We seek the biaxial strain in the (100) plane at which the mean nearest-neighbour distance of Ti2TaAl3 (Pmmm) comes to 2.809 Å, within 0.001 Å. Each run is a calculation with PBE in SIESTA 5.4.2. The settings open to calculation are 0, +1, +2 and +3 %.

A first calculation at 0 % gives 2.825 Å.
The opening run sat at one end of the range of settings. Its value is too high. This leaves only the settings on one side. The search continues with +2 %, which yields 2.809 Å.
With this result the target is met within the tolerance. In total the search took two runs.